One candidate at a time, the maximum zone-centre phonon frequency without LO shift of 9 crystals that contain mercury is calculated with PET-OMAD-S in UPET until one comes to 195.8 cm⁻¹ within 6.0 cm⁻¹.

Earlier calculations supply the volume per atom for the candidates, tabulated here.

| candidate | structure | volume per atom (Å³) |
|---|---|---|
| KHgCl3 | cubic perovskite | 28.43 |
| CdHg2S3 | Cm | 25.12 |
| GaHgSbTe | R3m | 31.34 |
| Mg2Hg2SeS3 | P3m1 | 24.75 |
| HgPb2H6 | I4/mmm | 12.16 |
| Cd2Hg6SeS7 | Cm | 25.58 |
| Zn6HgTe7 | R3m | 28.90 |
| HgSnPbS3 | I4mm | 23.35 |
| Cd2HgSe2S | Imm2 | 27.16 |

In crystals that contain mercury, as earlier results show, a lower maximum zone-centre phonon frequency without LO shift mostly accompanies a larger volume per atom. The search uses this as a guide.

Starting with Cd2Hg6SeS7, the calculated maximum zone-centre phonon frequency without LO shift is 285.1 cm⁻¹. As the value is above the target, Cd2HgSe2S is chosen next for its larger volume per atom of 27.16 Å³. It yields 252.2 cm⁻¹. By a linear estimate, the target corresponds to a volume per atom of about 29.87 Å³. Of the remaining candidates, Zn6HgTe7 is closest at 28.90 Å³. Its result is 197.9 cm⁻¹. The search ends with this crystal, which meets the target after three runs.